**A search among films with (10-10) faces for a chosen surface energy**

I sought, among 13 films with (10-10) faces, a crystal with a surface energy of 0.47 J/m² within 0.10 J/m². The surface energy was computed with PET-MAD-S 1.6 in UPET 0.3.1, one candidate at a time. For each candidate I already have the mean nearest-neighbour distance from previous calculations, which the following table lists.

```
candidate          crystal structure    film  mean nearest-neighbour distance (Å)
Li2Ga4PtRh(10-10)               R-3m   6.3 Å                                 2.55
Zr2HfCN2(10-10)                P-3m1  11.2 Å                                 2.18
CuPt(10-10)                     R-3m   6.3 Å                                 2.55
K2HgAs(10-10)               P6_3/mmc  13.5 Å                                 3.08
NbC(10-10)                  P6_3/mmc  12.8 Å                                 2.12
ZrAl2(10-10)                P6_3/mmc  13.7 Å                                 2.75
TaNbC2(10-10)                   R-3m   5.4 Å                                 2.04
WN(10-10)                   wurtzite   7.5 Å                                 1.96
NiSb(10-10)                NiAs type  10.2 Å                                 2.53
Al6Cu2Ru(10-10)                P-3m1   7.1 Å                                 2.43
Al2In(10-10)               CdI2 type  13.3 Å                                 2.81
GeSn(10-10)                NiAs type  13.3 Å                                 2.83
Ti2CN(10-10)                   P-3m1   7.8 Å                                 2.08
```

Earlier results for films with (10-10) faces show that those with a larger mean nearest-neighbour distance mostly have a lower surface energy. I use this to guide the choice of the next candidate.

For NbC(10-10), the first candidate, I obtain 2.31 J/m². Too high. The next choice is therefore ZrAl2(10-10), with a larger mean nearest-neighbour distance of 2.75 Å. Its result is 1.83 J/m². As the value is too high, I went on to K2HgAs(10-10), whose mean nearest-neighbour distance of 3.08 Å is larger. The calculation gives 0.12 J/m². Too low. The next choice is therefore GeSn(10-10), with a smaller mean nearest-neighbour distance of 2.83 Å. Its result is 0.43 J/m². This is the crystal I was looking for, so the search ends here, after four runs.